# Controlling the maximum zone-centre phonon frequency without LO shift of Cd2TeSe (P3m1) through the biaxial strain in the (0001) plane

To determine the biaxial strain in the (0001) plane at which Cd2TeSe (P3m1) attains a maximum zone-centre phonon frequency without LO shift of 169.63 cm⁻¹, within 0.40 cm⁻¹, a series of PBE calculations was carried out in GPAW. Calculations are available only at -3, -1.5, 0, +1.5 and +3 %, so the search is confined to these settings.

Starting at +1.5 %, the calculation gives 162.20 cm⁻¹.

This is too low, and a single run does not show in which direction to move, so a second calculation is made at -1.5 %. It gives 166.56 cm⁻¹.

Drawing a straight line through the last two points suggests a setting of about -3.6 %. The calculation at -3 %, the nearest possible value, gives 169.55 cm⁻¹.

This lies within the tolerance, and the search ended there.